## Finding the strain along [1-100] under uniaxial stress that gives V3Ag2TeS6 (P-62m) a chosen transverse strain

The target is a transverse strain of −0.6 % for V3Ag2TeS6 (P-62m), within 0.1 %, and the variable to adjust is the strain along [1-100] under uniaxial stress. Each run was a calculation with PET-OMat-S in UPET. The calculations were limited to the settings -2.4, -1.2, +1.2 and +2.4 %. Any answer therefore refers to one of these values rather than to a point in between.

The search began with a run at −2.4 %, giving 0.6 %. It is known that a crystal that is stretched in one direction usually shrinks across it. As the result up to this point was too high, this pointed towards −1.2 %, which gave 0.3 %. A straight line through the last two runs reaches the target at about +2.4 %. The nearest available setting is +2.4 %, which gives −0.6 %. This is within the tolerance, so the search ended here.